For MgAl2O4 (R3m), the aim is to find the biaxial strain in the (0001) plane at which the mean nearest-neighbour distance comes to 1.8633 Å within 0.0006 Å. Calculations with LAK, carried out in VASP 6.6.1, settle the matter. The search is confined to the settings -1.5, -1, -0.5 and 0 %, since these are the only ones at which a run can be made.

A first calculation at -1 % yields 1.8589 Å. It is known that stretching a crystal usually moves its atoms apart. With the current value too low, this fixes the side on which the search must continue, and the run with 0 % returned 1.8673 Å. On a linear estimate based on the last two runs the target lies at roughly -0.48 %. Of the settings available, -0.5 % comes closest, and there the result is 1.8631 Å. That is close enough to 1.8633 Å, so no further run is needed.